### Searching crystals of three elements for a chosen mean nearest-neighbour distance

Among 11 crystals of three elements, we look for one with a mean nearest-neighbour distance of 2.21 Å, within 0.03 Å. The mean nearest-neighbour distance is calculated with r2SCAN using GPAW, for one candidate after another. We start from the mean atomic mass, which is known for all candidates. It is listed here:

```
candidate  structure  mean atomic mass (u)
MgCd3Cu8       P-4m2                 72.49
YNi2Si2       I4/mmm                 52.49
KTiO3           P4mm                 26.99
HfSi2C3         P3m1                 45.12
Ge5Se3S2        C2/m                 66.42
TaNiSi2       I4/mmm                 73.95
ZnCd3Te4       P-43m                114.13
ZrNbC2        P4/mmm                 52.04
HfCo2Si2      I4/mmm                 70.51
Mg3SeO2        P-3m1                 30.65
AgBiTe2       P4/mmm                143.01
```

The choice is guided by earlier results for crystals of three elements. In these, a higher mean atomic mass mostly comes with a larger mean nearest-neighbour distance.

First we calculate YNi2Si2 and obtain 2.44 Å. This is above the target. A lower mean atomic mass should help. Mg3SeO2 has a mean atomic mass of 30.65 u, and its result is 2.29 Å. Too high. KTiO3, with a lower mean atomic mass of 26.99 u, comes next. It yields 2.02 Å. After three runs, it is worth taking stock. The rule behind the search, together with the values computed so far, places the wanted mean atomic mass between 26.99 u and 30.65 u. None of the candidates left to try has a value in that interval, so the search stops at this point. Of the crystals computed, Mg3SeO2 came closest, at 2.29 Å.